### ZnO (zinc blende): finding the right thickness of a film with (110) faces for a target band gap

Take ZnO (zinc blende). Which thickness of a film with (110) faces gives it a band gap of 1.708 eV, to within 0.010 eV? We'll find out by running r2SCAN in VASP. The choices are 6.4, 8.1, 9.7 and 11.3 Å. Those are the only settings we can run.

Let's begin at 11.3 Å. We get 1.468 eV. Too low at the extreme setting. So we can drop that end and look only the other way. 9.7 Å is next. The result is 1.525 eV. We're closer, but not there yet. Keep going, to 8.1 Å. That gives 1.607 eV. Right direction, too small a step. Next is 6.4 Å. Result: 1.713 eV. That is close enough to 1.708 eV. The search is done after four runs.